**Searching crystals of three elements for a wanted effective hole mass**

Using Elk 10.4.9 with PBE, we calculate the effective hole mass of 9 crystals of three elements one at a time until one comes within 0.050 mₑ of 0.346 mₑ. The crystal structures had been relaxed beforehand with r2SCAN.

From earlier calculations, we have the following values of band gap for the candidates.

```json
[
  {"candidate": "TiSiC2", "structure": "R3m", "band gap (eV)": 1.3},
  {"candidate": "CdZnS2", "structure": "R3m", "band gap (eV)": 1.3},
  {"candidate": "Al2SbAs", "structure": "P-4m2", "band gap (eV)": 0.7},
  {"candidate": "LuYO3", "structure": "P3m1", "band gap (eV)": 4.2},
  {"candidate": "NaTaN2", "structure": "R-3m", "band gap (eV)": 1.3},
  {"candidate": "AlIn3P4", "structure": "P-43m", "band gap (eV)": 1.2},
  {"candidate": "Zn4TeSe3", "structure": "P-43m", "band gap (eV)": 1.0},
  {"candidate": "NaSbN2", "structure": "R-3m", "band gap (eV)": 1.7},
  {"candidate": "ScAgO2", "structure": "R-3m", "band gap (eV)": 2.2}
]
```

Earlier results for crystals of three elements show that those with a larger band gap mostly have a larger effective hole mass, which helps guide the choice here.

The first candidate is AlIn3P4, with an effective hole mass of 0.224 mₑ.

The last result is too low, which points to a crystal with a larger band gap. For CdZnS2, with 1.3 eV, we get 0.354 mₑ.

This is the crystal we were looking for, so the search stops here.